Finding the biaxial strain in the (0001) plane that gives Al2S3 (P6_1) a target mean nearest-neighbour distance

The aim of this search is to find the biaxial strain in the (0001) plane at which the mean nearest-neighbour distance of Al2S3 (P6_1) reaches 2.260 Å, within 0.001 Å. Each run is a PET-MAD-S 1.6 calculation in UPET. Calculations are possible at -1, 0, +1 and +2 %. Settings in between these values are not covered.

The first run, at 0 %, gives 2.253 Å.

Because stretching a crystal usually moves its atoms apart, and the value so far is too low, the workflow moves to +1 %. This run gives 2.257 Å.

From the last two runs, a linear estimate puts the target at about +1.7 %. The run is made at +2 %, the nearest available setting, and gives 2.260 Å.

With this result inside the tolerance, the workflow stops, having used three runs in total.